### Biaxial strain in the (001) plane needed for a chosen minimum direct gap in TaAlPb2O6 (P4/mmm)

Target: a minimum direct gap of 3.037 eV for TaAlPb2O6 (P4/mmm), within 0.008 eV. Setting: biaxial strain in the (001) plane. Method: HSE06@PBE in GPAW. For the record, PBE was used to relax the crystal structures before these values were calculated. The available settings are limited to -1, -0.5, 0, +0.5 and +1 %.

Run one is at +0.5 % and comes out at 2.962 eV.

Since the result is below the target and one run cannot show the way, the next run is at 0 %. It comes out at 2.999 eV.

A linear estimate from the last two runs points to about -0.51 %. The closest setting we can use is -0.5 %, and it gives 3.040 eV.

That is within tolerance of the target, so the search stops here after three runs.